The target is a density of 3.18 g/cm³ for SiC (P6_3mc), with a tolerance of 0.01 g/cm³. The strain along [11-20] under uniaxial stress is varied between runs, each calculated with PET-MAD-S 1.6 in UPET. At settings other than -3, -1.5, 0, +1.5 and +3 %, no runs could be done.

The first run, at 0 %, gives 3.22 g/cm³. It is known that stretching a crystal usually lowers its density. With the current value too high, the search therefore moves to +1.5 %, where the result is 3.18 g/cm³. This lies within the tolerance, and the search ends after two runs.